Task: find the pressure that brings the lattice parameter a of GaBN2 (P-6m2) to 2.9131 Å. The result may deviate by 0.0006 Å. We compute with PET-MAD-S 1.6+D3(BJ) in UPET. We can run the calculation at 0, 1, 2, 3 and 4 GPa, and at no other setting.

First run: at 0 GPa, the value is 2.9205 Å.

The value so far is too high. We know that pressure usually shortens the lattice parameters. The next setting is therefore 2 GPa. It gives 2.9144 Å.

The direction was right, the step too short. We go on to 4 GPa. The value is 2.9085 Å.

The runs at 2 GPa and 4 GPa lie on either side of the target. A run at 3 GPa, between them, follows. It returns 2.9115 Å.

The target 2.9131 Å lies between the results for 2 GPa and 3 GPa. No setting exists between these two. Neither result is within the tolerance. The best available is 2 GPa, giving 2.9144 Å. A line through both results meets the target at roughly 2.4 GPa.